# The thickness of a film with (001) faces at which SrSi2 (P4_132) reaches the wanted work function

In this part we want to find the thickness of a film with (001) faces at which the work function of SrSi2 (P4_132) reaches 3.194 eV, within 0.003 eV. To answer this we ran calculations with PBE in SIESTA. For the crystal structures we relied on a previous relaxation done with r2SCAN. The calculations could be done at 4.9, 6.5, 8.1 and 9.7 Å only.

The first run, at 9.7 Å, gives 3.202 eV. The value from the first run, at the extreme setting, was too high. With only one direction left to go, we moved on to 6.5 Å. This run gave 3.001 eV. The runs at 6.5 Å and 9.7 Å enclose the target. At 8.1 Å, between them, the result is 3.195 eV. This meets the target: at 8.1 Å, the value is 3.195 eV, which is close enough to 3.194 eV. We needed three runs in total.

Below is a table of all the runs mentioned above, kept in the order in which they were run.

| thickness (Å) | work function (eV) |
|---|---|
| 9.7 | 3.202 |
| 6.5 | 3.001 |
| 8.1 | 3.195 |